The aim is to find the pressure at which AlBAsN (R3m) has a band gap of 1.08 eV, to within 0.01 eV. The runs use mBJ in VASP. Relaxation of the structures was done separately, with PBEsol. The choice is limited to 0, 2, 4 and 6 GPa. Settings in between can't be run.

We start at 2 GPa and get 1.12 eV.

The value is above the target. To see which way the setting acts, we try 0 GPa and get 1.15 eV.

A linear estimate from the last two points puts the target near 4.7 GPa. We run the closest available setting, 4 GPa, and get 1.08 eV.

That matches 1.08 eV within the tolerance, so no more runs are needed.